### Minimum direct gap of ZrTi3O8 (Pm) as a function of strain along [100] under uniaxial stress

At what strain along [100] under uniaxial stress does the minimum direct gap of ZrTi3O8 (Pm) come to 3.18 eV, within 0.01 eV? To answer this, we carried out PBEsol calculations with ABINIT 10.8.3. The setting can take only the values -2, -1, 0, +1 and +2 %, and no other values were available for the calculations.

We started at +2 %, which gives 3.14 eV. Because the first run was made at an extreme setting and its value came out too low, the search can move in one direction only. With +1 %, the result is 3.18 eV. This value is close enough to the target of 3.18 eV, and no further runs are needed.